# Dependence of the density of HfPtS4 (P2/m) on biaxial strain in the (100) plane

At what biaxial strain in the (100) plane does the density of HfPtS4 (P2/m) come to 6.827 g/cm³, within 0.010 g/cm³? Calculations with r2SCAN+rVV10 in VASP answer this. The runs are restricted to -3.6, -2.4, -1.2 and 0 %.

The search starts at 0 %, with 6.740 g/cm³. It is known that stretching a crystal usually lowers its density. As the value obtained so far is too low, −2.4 % is chosen next and yields 6.933 g/cm³. By a straight line through the two latest runs, the target lies at about −1.1 %, so −1.2 % is next, giving 6.834 g/cm³. As this lies within the tolerance, no further runs are needed. The search took three runs.